Among 13 crystals that contain chlorine, we look for one with a formation energy of −2.01 eV/atom, to within 0.04 eV/atom. Each candidate is calculated in turn with rSCAN, using VASP 6.6.1.

From earlier calculations we already know the mean nearest-neighbour distance of every candidate. They are collected here.

| candidate | mean nearest-neighbour distance (Å) |
|---|---|
| CsPbBrCl2 (P4/mmm) | 3.0889 |
| Ba2AsCl (R-3m) | 3.2814 |
| NaClO3 (P2_1/m) | 1.6735 |
| Ba2NaClO6 (Fm-3m) | 1.9882 |
| NaTlCl3 (Fm-3m) | 2.8901 |
| CsTlCl3 (Fm-3m) | 2.9096 |
| KClO3 (P2_1/m) | 1.7421 |
| Ba2NCl (R-3m) | 2.9197 |
| Ba2PCl (R-3m) | 3.2309 |
| Cs2SnBr3Cl3 (Fmm2) | 2.8011 |
| LiTlCl3 (Fm-3m) | 2.8879 |
| Ba2SbCl (R-3m) | 3.4214 |
| Cs2SnCl6 (Fm-3m) | 2.7243 |

In earlier results for crystals that contain chlorine, the mean nearest-neighbour distance and the formation energy mostly move in opposite directions: a larger mean nearest-neighbour distance tends to come with a lower formation energy. This informs which candidate we take.

Our first choice is NaClO3. The result is −0.76 eV/atom. That is too high, so we turn to a crystal with a larger mean nearest-neighbour distance: Ba2AsCl, whose mean nearest-neighbour distance is 3.2814 Å. It gives −1.98 eV/atom. So this is the crystal in question, and no further candidates need to be checked.